### GaInSe2 (single layer): biaxial strain in its plane required for a given mean nearest-neighbour distance

We look for the biaxial strain in its plane at which GaInSe2 (single layer) has a mean nearest-neighbour distance of 2.582 Å, within 0.001 Å. The runs use optB86b-vdW in VASP 6.6.1. The calculations are restricted to the settings -0.75, 0, +0.75 and +1.5 %.

The search begins at 0 %, where the value is 2.575 Å. With the value too low, the next setting is chosen on the side indicated by physics: stretching a crystal usually moves its atoms apart. This gives +0.75 %, with the result 2.582 Å. This meets the target 2.582 Å within the tolerance. The search ends, having taken two runs.